The question is at which share of Al replaced by Ti the mean nearest-neighbour distance of Al2O3 (R-3c) reaches 1.8710 Å, within 0.0070 Å. I answered it with PBEsol calculations in GPAW. Runs are only possible at 0, 25, 50, 75 and 100 %, so I'll stick to those.

First I tried 75 %. That gives 1.9414 Å.

The value is above the target, and with a single point I can't tell the direction, so I tried 25 % next, which gives 1.8864 Å.

A straight line through the last two runs reaches the target at about 11 %. The nearest setting I can use is 0 %, which gives 1.8686 Å.

Since this is within the tolerance, I ended the search here.